Using VASP at the PBE level, we search for the biaxial strain in the (0001) plane at which ScGaIn2N4 (P3m1) attains a strain normal to the plane of 1.0 %, to within 0.2 %. The search is restricted to the discrete settings -2.4, -1.2, +1.2 and +2.4 %.

The search begins at +2.4 %, where the value is −1.9 %. The present value is too low. Because a crystal that is stretched in a plane usually gets thinner across it, the appropriate next setting is +1.2 %, and this yields −0.9 %.

A straight line through the last two runs reaches the target at approximately −1.1 %. The nearest available setting, −1.2 %, gives 0.9 %. The target is reproduced within the tolerance, and the search terminates at this point.